We look for the pressure that brings the lattice parameter a of Ta2O5 (C2/c) to 12.71 Å, with a tolerance of 0.01 Å. Each run uses PBEsol in VASP. For this task, you pick your runs from 0, 2, 4 and 6 GPa and from nothing else.

At 0 GPa, the first calculation yields 12.84 Å. The current value is too high. From physics we know that pressure usually shortens the lattice parameters, so 4 GPa is the sensible next choice. It yields 12.75 Å.

From a linear estimate, the target lies at about 5.8 GPa. You run the nearest setting, 6 GPa, which gives 12.71 Å. The value is within the tolerance, and the search ends after three runs.